### Finding the biaxial strain in the (0001) plane that gives AlBN2 (P3m1) a desired density

The aim here is to find the biaxial strain in the (0001) plane at which AlBN2 (P3m1) has a density of 3.41 g/cm³ to within 0.02 g/cm³. We address this with r2SCAN in VASP. Runs are available at -3, -1.5, 0, +1.5 and +3 % and at no other settings.

The first run, at 0 %, gives 3.35 g/cm³. The value so far is too low. Since stretching a crystal usually lowers its density, the next run moved to -1.5 %, which gave 3.44 g/cm³. The target of 3.41 g/cm³ is bracketed by the results for -1.5 % and 0 %, adjacent settings, but both miss the tolerance. The best available choice is -1.5 %, giving 3.44 g/cm³. Drawing a straight line between the two results, the target would be reached at about -1.0 %.